In this part we want to find which of 12 crystals that contain silver has a band gap of 0.7 eV, within 0.1 eV. The band gap is calculated for one candidate at a time with HSE06 in the unnamed code. We did not relax the structures in this step. They had already been relaxed with PBEsol. The known mean atomic mass values of the candidates are these:

```
candidate	mean atomic mass (u)
AgBiSeS (P2/m)	107.0
InAgO2 (R-3m)	63.7
Ag2AuSn (P3m1)	132.9
Ag3Au (Pmm2)	130.1
TaAg4 (I4/m)	122.5
Sc2AgAuO4 (P-6m2)	57.3
TaAgO3 (R-3c)	67.4
CoAgO2 (P6_3/mmc)	49.7
Li2CuAgS2 (P-4m2)	41.6
Y2AgAuO4 (P-6m2)	68.3
AgGeAs (P4_2/mmc)	85.1
AgO (P4_2/mmc)	61.9
```

Among crystals that contain silver, earlier results show that a smaller band gap is mostly found where the mean atomic mass is higher. This guided our choice.

We started with TaAgO3, which gives 3.3 eV. Since this is too high, the next candidate should have a higher mean atomic mass. We chose TaAg4 (122.5 u) and got 0.0 eV. Following a straight line through the last two points, the target should be at a mean atomic mass of roughly 110.8 u. AgBiSeS (107.0 u) is the closest remaining candidate, and it gives 0.7 eV. This matches 0.7 eV within the tolerance, so the search is over.